**Determination of the biaxial strain in the (001) plane that gave In2HgSe4 (I-4) the wanted mean nearest-neighbour distance**

At which biaxial strain in the (001) plane does the mean nearest-neighbour distance of In2HgSe4 (I-4) come to 2.619 Å, within 0.001 Å? PET-MAD-S 1.6 calculations in UPET were used to find out. Only the settings -1.5, -0.75, 0, +0.75 and +1.5 % were available for runs.

At -0.75 %, the initial run yielded 2.617 Å. It was known that stretching a crystal usually moves its atoms apart. As the current value was too low, the search moved to +0.75 %, which gave 2.622 Å.

A linear estimate from the last two results put the target at about -0.15 %. The run was made at 0 %, the closest setting, and gave 2.619 Å. This satisfied the target value, 2.619 Å, within the tolerance. The search was stopped after three runs.

The runs described above are listed below in the order in which they were carried out.

<table>
<tr><th>strain (%)</th><th>mean nearest-neighbour distance (Å)</th></tr>
<tr><td>-0.75</td><td>2.617</td></tr>
<tr><td>0.75</td><td>2.622</td></tr>
<tr><td>0</td><td>2.619</td></tr>
</table>